Finding the biaxial strain in the (100) plane that gives SrCrO2 (P4/mmm) the wanted density

Goal: the biaxial strain in the (100) plane that brings the density of SrCrO2 (P4/mmm) to 5.413 g/cm³, within 0.020 g/cm³. Each run is a calculation with PBEsol in VASP. Runs are possible only at the following settings: -1, 0, +1 and +2 %.

The run at +1 % comes out at 5.382 g/cm³. The value so far is too low. Since stretching a crystal usually lowers its density, the next run moves to −1 %, which gives 5.557 g/cm³. The results at −1 % and +1 % bracket the target. A run at 0 %, between the two, gives 5.469 g/cm³. The search ends without a match. The target of 5.413 g/cm³ lies between the results of 0 % and +1 %, which are neighbours among the available settings, yet both fall outside the tolerance. +1 % comes closest, at 5.382 g/cm³. Interpolating linearly between the two gives about +0.6 % for the target.

For reference, here are all of these runs in the order they were carried out.

| strain (%) | density (g/cm³) |
|---|---|
| 1 | 5.382 |
| −1 | 5.557 |
| 0 | 5.469 |